For Al (fcc), the pressure is sought at which the electron mean free path at 300 K equals 40.26 nm to within 0.90 nm. The runs are done with r2SCAN in the unnamed code. Runs are available only at 0, 3, 6, 9 and 12 GPa.

The first run, at 0 GPa, gives 27.10 nm.

An end-of-range setting was used first. Its value was too low, and only one direction was left open. The next run, at 6 GPa, gave 35.41 nm.

By a straight line through the two latest values, the target lies at about 9.5 GPa. At 9 GPa, the nearest setting, the result is 39.79 nm.

The value is close enough to the target, so no further run is needed. The search took three runs.